**Young's modulus across crystals of space group P2/m that contain oxygen: search for a target value**

Which of 8 crystals of space group P2/m that contain oxygen has a Young's modulus of 232 GPa, within 3 GPa? The Young's modulus is calculated with SevenNet-l3i5 in SevenNet 0.13.0, one candidate at a time. Known values of the formation energy, from earlier calculations, for each candidate:

\begin{tabular}{lr}
\hline
candidate & formation energy (eV/atom) \\
\hline
Cd4SiSnO8 & -1.453 \\
AlAgSb4O12 & -1.370 \\
Zr2HfSiO8 & -3.077 \\
AlCuSb4O12 & -1.391 \\
AlGaSnO5 & -2.113 \\
ScGaSnO5 & -2.309 \\
AlAuSb4O12 & -1.275 \\
TaNb3O8 & -2.460 \\
\hline
\end{tabular}

For crystals of space group P2/m that contain oxygen, a higher formation energy has mostly gone with a lower Young's modulus in earlier results. The choice is guided by that. With AlCuSb4O12 as the starting point, the result is 136 GPa. Below target, so the search moves to a lower formation energy: TaNb3O8 at -2.460 eV/atom gives 194 GPa. Since the result falls short of the target, Zr2HfSiO8 follows, with a lower formation energy of -3.077 eV/atom, and yields 233 GPa. The search ends here, after three runs: this crystal meets the target, 232 GPa.